The question addressed here is which biaxial strain in its plane gives BiSbS3 (single layer) a mean nearest-neighbour distance of 2.7268 Å, to within 0.0010 Å. Runs are carried out with PBEsol in VASP 6.6.1. Runs may be carried out at 0, +0.8, +1.6 and +2.4 %, and at no other settings.

The search begins at +2.4 %, where the value is 2.7433 Å. The value so far is too high. Since stretching a crystal usually moves its atoms apart, the next setting lies on the side this indicates, and +0.8 % gives 2.7299 Å. The change was in the right direction but too small. A run further along, at 0 %, gives 2.7233 Å. Between the adjacent settings 0 % and +0.8 % the result crosses 2.7268 Å, but neither result is within tolerance, so no available setting qualifies. The closest is +0.8 % (2.7299 Å). Interpolating linearly between them gives an estimate of about +0.42 %.